My aim in this section is to find the biaxial strain in the (001) plane at which YScSi2O7 (C2) attains a strain normal to the plane of -2.4 %, to within 0.2 %. The calculations were done with CHGNet 0.3.0, using the chgnet package. Calculations are available only at the following settings: -2, -1, +1 and +2 %.

At -2 %, the starting point, the result is 2.3 %. It is known that a crystal that is stretched in a plane usually gets thinner across it. With the current value too high, this points me towards -1 %, where the result is 1.1 %. Drawing a straight line through the two most recent points, I expect the target at about +1.9 %. The nearest setting I can use is +2 %, giving -2.3 %. With this result inside the tolerance, no further runs are needed. The search took three runs.